The search covers 11 crystals that contain niobium. The goal is a net spin moment per atom of 0.75 μB, within 0.02 μB. Each candidate is calculated in turn with r2SCAN in the unnamed plane-wave code. The table below gives the density of states near the Fermi level of each candidate, taken from earlier calculations.

```
candidate  structure  DOS within 0.2 eV of the Fermi level (states/eV per atom)
Ti2NbPbO6     P4/mmm                                                       0.30
NbCoCu          Imma                                                       0.93
Sr2NbFeO6     P4/mmm                                                       0.12
TiNbCo4        F-43m                                                       1.08
NbRuO4          Cmmm                                                       0.36
Nb4CrN5       I4/mmm                                                       0.39
NbVO4           Cmmm                                                       0.36
Nb2CoCu       P4/mmm                                                       0.49
NbRuO4         I-4m2                                                       0.32
HfNbV2N4      P4/mmm                                                       0.46
ErNbInC       P6_3mc                                                       0.36
```

For crystals that contain niobium, earlier results link density of states near the Fermi level and net spin moment per atom. A higher density of states near the Fermi level usually comes with a larger net spin moment per atom. The next candidate is chosen on this basis.

The search starts with Nb2CoCu. The result is 0.48 μB.

The value is too low. So the next pick is NbCoCu, whose density of states near the Fermi level is higher, at 0.93 states/eV per atom. It gives 0.74 μB.

This crystal is the one sought. No further candidates need checking.